Crystals of space group Cm that contain selenium: finding a crystal by its band gap

We have 13 crystals of space group Cm that contain selenium. We want one whose band gap is 2.025 eV, give or take 0.090 eV. Candidates are calculated one by one with PBE0@PBE in GPAW. Before these calculations, each crystal structure had been relaxed with r2SCAN. The mean atomic mass of each candidate is known in advance. Here it is.

```
candidate      mean atomic mass (u)
MgCd4HgSe4S2                  87.88
MgCd4HgSe6                    95.70
Zn4SeS3                       54.58
Pb6Te3Se2S                   151.33
In4TeSe2S                     97.11
MgCd4HgSeS5                   76.15
Cd3SeS2                       80.05
Cs2Y2Hg2Se3S3                 98.16
ZrSnPb2Se6                   109.82
Cd6TeSe5                      99.74
Ge2TeSe                       87.96
Mg2Zn2SeS3                    44.32
ZnCdSe2                       83.93
```

Among crystals of space group Cm that contain selenium, a higher mean atomic mass mostly goes with a smaller band gap. We use this to choose the next candidate. Start with MgCd4HgSeS5. The calculated band gap is 2.620 eV. Too high. The next candidate should have a higher mean atomic mass. We take MgCd4HgSe6 (95.70 u), which gives 2.021 eV. So this crystal is the one sought. We stop here.